We searched for the share of Pd replaced by Pt at which the effective electron mass of ScPdSb (half-Heusler) equals 1.127 mₑ to within 0.020 mₑ. All runs used r2SCAN as implemented in the unnamed code. The accessible settings are restricted to 0, 50, 75 and 100 %.

The initial run at 0 % resulted in 0.813 mₑ. Starting at the limit of the range, the first run gave too low a value. The remaining settings all lie on one side of it. Of these, 50 % comes next. Its run gives 0.827 mₑ. The direction was right, but the step too small. We therefore continued to 75 % and obtained 0.953 mₑ. The last step went the right way but not far enough, so the next run was at 100 %, further on. It gave 1.117 mₑ. This meets the tolerance. In total, the search required four runs.